Identification of a crystal with a specified mean nearest-neighbour distance among crystals that contain phosphorus

From a set of 12 crystals that contain phosphorus, a crystal with a mean nearest-neighbour distance of 2.1612 Å, within 0.0200 Å, is to be found by successive optB88-vdW calculations with CP2K. The mean atomic mass of each candidate, known beforehand, is listed below.

```
candidate    structure  mean atomic mass (u)
Pb3As4P2Cl4       P3m1                 86.54
Ga5SbAsP3           P1                 63.82
Ga2PN              R3m                 46.11
CdGeP2           I-42d                 61.75
AlGa4P5            R3m                 46.07
Cd3P2            Pn-3m                 79.84
NaAg2PS4         I-42m                 49.74
Ga5As2PN2           Cm                 55.74
Ga2PN             P3m1                 46.11
AlGa4P5          I-4m2                 46.07
SnPO3             C2/m                 39.54
TaP          rock salt                105.96
```

Earlier results for crystals that contain phosphorus show that a higher mean atomic mass mostly goes with a larger mean nearest-neighbour distance, and this trend is used to guide the choice of candidates.

1. A value of 2.5359 Å is obtained for TaP, the first candidate.
2. The value exceeds the target, so a candidate with a lower mean atomic mass is chosen. For Pb3As4P2Cl4 (86.54 u), 2.4387 Å is obtained.
3. Since this result is too high, a crystal with a lower mean atomic mass is selected next: Ga5SbAsP3, with 63.82 u, which gives 2.4360 Å.
4. As the result is too high, SnPO3 is calculated next, its mean atomic mass of 39.54 u being lower. It yields 1.7098 Å.
5. A straight line through the last two results places the target at a mean atomic mass of about 54.63 u. Of the remaining candidates, Ga5As2PN2 (55.74 u) lies closest and gives 2.1480 Å.

The target of 2.1612 Å is thus met by this crystal, and no further candidates were examined.